One at a time, 17 crystals that contain hafnium are calculated with PBEsol in Quantum ESPRESSO 7.5 until one reaches a formation energy of -1.54 eV/atom, within 0.10 eV/atom.

The mean atomic mass is already known for every candidate:

| candidate | structure | mean atomic mass (u) |
|---|---|---|
| HfSi2GeO8 | Immm | 36 |
| Hf2ZnGeO6 | R3 | 59 |
| HfNb4N5 | Immm | 62 |
| Zr3HfSe8 | Amm2 | 90 |
| NaLiLa2Hf4O12 | P1 | 61 |
| Zr2HfGeO8 | Pmm2 | 47 |
| HfTi | P4/mmm | 113 |
| Hf2TaC2N | P-3m1 | 96 |
| HfTa3 | P-6m2 | 180 |
| ZrHfTi2Si4 | Pmmm | 60 |
| ZrHfN2O | I4mm | 63 |
| HfTiSn2O6 | P4/mmm | 56 |
| Ba2Hf7O16 | R-3 | 71 |
| HfTi | C2/m | 113 |
| Rb2CaHfSe4 | C2/m | 88 |
| HfTa2C3 | Cmmm | 96 |
| HfTi2NiSi4 | P4/mmm | 56 |

The choice draws on earlier results for crystals that contain hafnium: there, a higher mean atomic mass usually comes with a higher formation energy.

The first run, on HfSi2GeO8, yields -2.60 eV/atom. This is too low, so the next candidate has a higher mean atomic mass: ZrHfN2O, at 63 u. It gives -2.27 eV/atom. The value falls short of the target, which points to a higher mean atomic mass. Rb2CaHfSe4, with 88 u, gives -1.50 eV/atom. This crystal is the one sought, and the search ends.